The mean nearest-neighbour distance of crystals of space group Cc and the choice of one crystal to match a target

We searched among 11 crystals of space group Cc for one with a mean nearest-neighbour distance of 2.4922 Å, within 0.0400 Å, calculating the mean nearest-neighbour distance of one candidate at a time with PET-OMAD-S+D3(BJ) in UPET. Before any runs were made, the mean atomic mass of every candidate was available, and the table listed it.

```
candidate  mean atomic mass (u)
AsNO                      34.98
ZnP2O6                    24.81
Ga2S3                     47.13
Al2S3                     30.03
InP3O9                    27.06
BaSeS                     82.79
Ge2SiN4                   32.77
AlAgSeS                   61.47
ZnSiS3                    37.93
TaNb3P4                   72.95
Zn3AlGaN4                 38.76
```

Among crystals of space group Cc, earlier results showed that the mean nearest-neighbour distance was mostly larger where the mean atomic mass was higher. The search followed this trend. For the first candidate, AsNO, the calculation gave 1.7722 Å. The last value fell short of the target, so TaNb3P4, with its higher mean atomic mass of 72.95 u, was calculated next, giving 2.4870 Å. With the value inside the tolerance around the target of 2.4922 Å, this crystal was the answer, found after two runs.